Goal: a minimum direct gap of 2.88 eV (within 0.01 eV) for Ba2ZrTiO6 (Pmm2), reached by changing the biaxial strain in the (001) plane. Calculations were done with PBE in GPAW 26.7.0. Calculations could be set up at -2.25, -1.5, -0.75 and 0 % and at no other settings.

The search began at 0 %. The result was 2.75 eV. After the first run at the end of the range gave too low a value, the only settings left were on one side of it. We ran −1.5 % next. The result was 2.88 eV. This was within the tolerance, so the search ended after two runs.